**Tuning the lattice parameter a of AlGaIn2Se6 (P-6m2) by pressure**

The goal is a lattice parameter a of 4.152 Å for AlGaIn2Se6 (P-6m2), within 0.002 Å. We vary the pressure and calculate with PBEsol in VASP 6.6.1. Calculations are available only at 0, 0.5, 1 and 1.5 GPa.

The search begins at 0 GPa, with a result of 4.173 Å. Because pressure usually shortens the lattice parameters, a result that is too high points to 0.5 GPa. That setting gives 4.162 Å. A linear estimate from the last two runs gives about 0.95 GPa. We run at 1 GPa, the closest setting, and obtain 4.152 Å. The result lies within the tolerance. The search ends after three runs.